The volume per atom of CdHgS2 (P3m1) is to reach 24.777 Å³, within 0.040 Å³, by choice of the biaxial strain in the (10-10) plane. Runs use PET-OMAD-S in UPET. The available settings are limited to -3.6, -2.4, -1.2 and 0 %.

At 0 % the result is 25.026 Å³.

The current value is too high. It is known that stretching a crystal usually gives it more volume. The next setting is therefore -1.2 %, giving 24.780 Å³. The result is within the tolerance, and the search stops.